Determination of the pressure at which MgCu2 (cubic Laves) attains a specified density

The density of MgCu2 (cubic Laves) is to be brought to 6.18 g/cm³, within 0.03 g/cm³, by adjusting the pressure. Each run is a PBEsol calculation in VASP. The available runs are limited to the settings 0, 3, 6, 9 and 12 GPa.

A first run at 0 GPa gives 6.01 g/cm³.

The search has so far produced a value that is too low. Because pressure raises the density, it proceeds to 3 GPa, where the result is 6.17 g/cm³. This falls within the tolerance of the target, so the search ends.